There are 10 crystals that contain tungsten to choose from. We want one whose minimum direct gap is 1.267 eV, within 0.060 eV, and we calculate one candidate at a time with LDA in GPAW 26.7.0. We start from what is known. The following table lists the mean atomic mass of each candidate.

| candidate | mean atomic mass (u) |
|---|---|
| Zn4WO7 (F-43m) | 46.4 |
| WMoTe2S2 (Cm) | 99.9 |
| TiZnWO6 (Cm) | 43.7 |
| WSeS (P-3m1) | 98.3 |
| WS2 (R3m) | 82.7 |
| WMoSe3S (Cm) | 91.5 |
| WO3 (Cmcm) | 58.0 |
| W3MoSe6S2 (P3m1) | 98.8 |
| WMoTeSe3 (P3m1) | 107.4 |
| WMoTe2Se2 (P3m1) | 115.5 |

A trend from earlier results guides the choice. Among crystals that contain tungsten, those whose mean atomic mass is higher mostly have a minimum direct gap that is smaller. The search opens with WO3, whose minimum direct gap turns out to be 1.714 eV. Too high. To bring the value down, we move to a higher mean atomic mass. The next candidate is WS2 with 82.7 u, and it gives 1.980 eV. With WS2 we moved away from the target, not toward it. The mean atomic mass is a guide, not a rule, so the search continues. We are above the target, so the next crystal should have a higher mean atomic mass. WMoTe2Se2 fits, with 115.5 u, and gives 1.237 eV. That value is near enough to the target, and we stop here with this crystal.